### Matching a target maximum zone-centre phonon frequency without LO shift within crystals of the Cu3Au type

Task: among 13 crystals of the Cu3Au type, find one with a maximum zone-centre phonon frequency without LO shift of 332 cm⁻¹, within 9 cm⁻¹. Method: LDA. Program: CP2K. One candidate per run.

For every candidate, the mean atomic mass is known in advance. It is listed below.

| candidate | mean atomic mass (u) |
|---|---|
| ScAl3 | 31 |
| Ti3Hg | 86 |
| Ni3Ge | 62 |
| YPb3 | 178 |
| YAl3 | 42 |
| MnNi3 | 58 |
| YIn3 | 108 |
| LaSn3 | 124 |
| Ni3Si | 51 |
| HgSb3 | 141 |
| Ni3Sb | 74 |
| Ag3Hg | 131 |
| Ni3P | 52 |

Guide for the search: in earlier results for crystals of the Cu3Au type, the maximum zone-centre phonon frequency without LO shift is mostly lower where the mean atomic mass is higher. First candidate: MnNi3. Its maximum zone-centre phonon frequency without LO shift comes out at 310 cm⁻¹. Too low. So the next candidate has a lower mean atomic mass. This is Ni3Si, at 51 u. Result: 349 cm⁻¹. Above the target. Next candidate: Ni3P, with a higher mean atomic mass of 52 u. Result: 328 cm⁻¹. This crystal is the one sought. The search ends.